Finding the share of Na replaced by Li that gives NaCl (rock salt) a chosen volume per atom

Using r2SCAN in GPAW, I searched for the share of Na replaced by Li at which NaCl (rock salt) has a volume per atom of 20.754 Å³, with a tolerance of 0.200 Å³. Because the available runs cover just 0, 25, 50 and 75 %, the question can only be answered to the resolution of these settings.

The search began with a run at 50 %, giving 19.639 Å³.

Since this is too low and a single run gives no direction, a second run followed at 25 %, giving 20.850 Å³.

This is within the tolerance, so the search ended here.

Interpolation between the runs places exactly 20.754 Å³ at about 27.0 %.